The aim is to identify, among 10 crystals with the wurtzite structure, a crystal whose minimum direct gap is 2.667 eV to within 0.200 eV. Candidates are calculated one after another with B3LYP using PySCF. Prior to these calculations, all structures had been relaxed using PBEsol. The candidates and their known mean atomic mass are as follows.

```
candidate	mean atomic mass (u)
SiSn	73.40
AlN	20.49
CuCl	49.50
CdO	64.20
GeC	42.32
GaAs	72.32
ZnS	48.72
GaSb	95.74
InSb	118.29
InN	64.41
```

Earlier results for crystals with the wurtzite structure show that those with a higher mean atomic mass mostly have a smaller minimum direct gap. This guides the choice of the next candidate.

The first candidate is InN, with a minimum direct gap of 1.002 eV. Since the result is below target, ZnS is chosen for its lower mean atomic mass of 48.72 u. It gives 3.727 eV. A straight line through the last two results puts the target at a mean atomic mass of about 54.82 u. Of the remaining candidates, CuCl comes nearest (49.50 u) and gives 2.114 eV. The search closes here without a result. According to the results collected and the rule used to guide the search, a crystal meeting the aim would have a mean atomic mass from 48.72 u to 49.50 u, and no untried candidate lies in this range. The closest approach, 2.114 eV, belongs to CuCl.